For Ga4Te2SeS (P3m1), the aim is to find the share of Ga replaced by Al at which the lattice parameter c becomes 16.2207 Å, within 0.0200 Å. This was done with PBE+D3(BJ), using ABINIT 10.8.3. Keep in mind that we can run it at 0, 25, 50, 75 and 100 %, and at no other setting.

The first run, at 100 %, gave 16.5282 Å.

The first run was at one end of the available settings, and its result came out too high. That leaves only the settings on one side, so the next run used 75 %, which gives 16.4033 Å.

A straight line through the last two runs reaches the target at about 38 %. The nearest setting available is 50 %, which gave 16.3185 Å.

Drawing a straight line through the last two results puts the target at roughly 21 %. The closest setting I could use was 25 %, and it gave 16.2265 Å.

That meets the target within the tolerance, so there was no need to go further. In all, the search used four runs.

Here are all the runs described above, in the order I made them.

| share replaced (%) | c (Å) |
|---|---|
| 100 | 16.5282 |
| 75 | 16.4033 |
| 50 | 16.3185 |
| 25 | 16.2265 |